# A survey of crystals of space group P-43m in search of a wanted longitudinal speed of sound

To find a crystal among 10 crystals of space group P-43m whose longitudinal speed of sound is 11.843 km/s, within 0.200 km/s, we run LDA calculations in CP2K for one candidate at a time. Below we list the mean atomic mass of all candidates, which is already known.

```
candidate	mean atomic mass (u)
Si7Ge	33.65
SiGe4Sn3	84.34
Si3Sn5	84.73
Si5Ge3	44.79
GaIn3As4	89.23
B4AsN3	20.02
Si7C	26.08
Cd3HgS4	83.26
Hg3PbSe4	140.61
SiGe7	67.06
```

In earlier results for crystals of space group P-43m, the mean atomic mass and the longitudinal speed of sound mostly move in opposite directions, those with a higher mean atomic mass having a lower longitudinal speed of sound. We follow this trend in choosing.

A first calculation for Si3Sn5 yields a longitudinal speed of sound of 4.640 km/s.

Since the result is too low, we move to B4AsN3, whose mean atomic mass of 20.02 u is lower. Its result is 11.778 km/s.

With 11.778 km/s, B4AsN3 reaches the target of 11.843 km/s, and we stop after two runs.